# Au (fcc): share of Au replaced by In needed for a given lattice parameter a

For Au (fcc), the question is which share of Au replaced by In gives a lattice parameter a of 4.0923 Å within 0.0020 Å. Each run is a PET-OMAD-S calculation in UPET. The answer is limited to the computed settings, which are 0, 3.7, 6.25 and 12.5 %.

A first calculation at 0 % yields 4.0766 Å.
A value below the target at the end of the range leaves only one direction open. The run with 3.7 % comes next and gives 4.0867 Å.
Drawing a straight line through the last two runs puts the target near 5.8 %. The closest available setting is 6.25 %, which gives 4.0934 Å.
The result lies within the tolerance, and the search stops here.

The table below gives every run in the order it was made.

\begin{tabular}{lr}
\hline
share replaced (\%) & a (Å) \\
\hline
0 & 4.0766 \\
3.7 & 4.0867 \\
6.25 & 4.0934 \\
\hline
\end{tabular}